For TaVS5 (I4mm), we ask which pressure gives a lattice parameter c of 10.75 Å, with a tolerance of 0.04 Å, and answer it with PBEsol runs in GPAW 26.7.0. Runs can be performed at 0, 1, 2, 3 and 4 GPa, but not at any intermediate setting.

Starting at 1 GPa, we obtain 10.93 Å. Given that pressure usually shortens the lattice parameters, we step from a result that is too high to 3 GPa. There we find 10.54 Å. By a linear estimate the target lies near 1.9 GPa. The nearest setting we can use is 2 GPa, which gives 10.75 Å. That result meets the target of 10.75 Å within the tolerance, and we stop after three runs.